### Screening point defects in crystals that contain boron for a target substitution energy

Calculations with SevenNet-0 in SevenNet are run on one candidate at a time to find which of 16 point defects in crystals that contain boron has a substitution energy of 1.442 eV, within 0.200 eV.

The distance to the site's neighbours of each candidate, from earlier calculations, is listed below.

| candidate | crystal structure | defect | mean distance to neighbours (Å) |
|---|---|---|---|
| TiCrB4 | P6/mmm | Hf-doped, cell of 24 atoms | 2.413 |
| SrScB4C4 | P4/m | Nb-doped, cell of 40 atoms | 2.662 |
| BAs | – | Ge-doped, sheet, cell of 32 atoms | 2.527 |
| AlB2N3 | Imm2 | C-doped, cell of 30 atoms | 1.589 |
| Cr2AlB2 | Cmmm | Ga-doped, +1% biaxial strain in the (100) plane, cell of 25 atoms | 2.294 |
| YB4 | P4/mbm | C-doped, cell of 40 atoms | 1.739 |
| BaIr2B2 | I4/mmm | O-doped, cell of 25 atoms | 2.461 |
| AlIn3B2Sb6 | C222 | Ge-doped, cell of 24 atoms | 2.152 |
| BaGeB2O6 | R-3 | N-doped, cell of 40 atoms | 1.419 |
| BN | wurtzite | C-doped, cell of 36 atoms | 1.540 |
| AlBO3 | R-3c | Pb-doped, cell of 40 atoms | 2.286 |
| Al5BP2N4 | P3m1 | As-doped, cell of 48 atoms | 2.112 |
| AlBSb2 | P-4m2 | Ge-doped, cell of 32 atoms | 2.721 |
| Fe23B6 | Fm-3m | C-doped, cell of 29 atoms | 2.082 |
| Al2B3As5 | R3m | C-doped, cell of 30 atoms | 1.774 |
| LaNiBN | P4/nmm | Zn-doped, cell of 32 atoms | 2.232 |

Earlier results suggest that, within point defects in crystals that contain boron, the substitution energy is mostly lower where the distance to the site's neighbours is larger. This informs the next choice.

The first candidate is C-doped BN, with a substitution energy of 3.675 eV.

Above target. Next is C-doped Fe23B6, whose distance to the site's neighbours is larger, at 2.082 Å. It returns 0.893 eV.

The last result is too low, so a crystal with a smaller distance to the site's neighbours comes next: C-doped Al2B3As5, at 1.774 Å. It gives 1.598 eV.

The result for C-doped Al2B3As5, 1.598 eV, meets the target of 1.442 eV.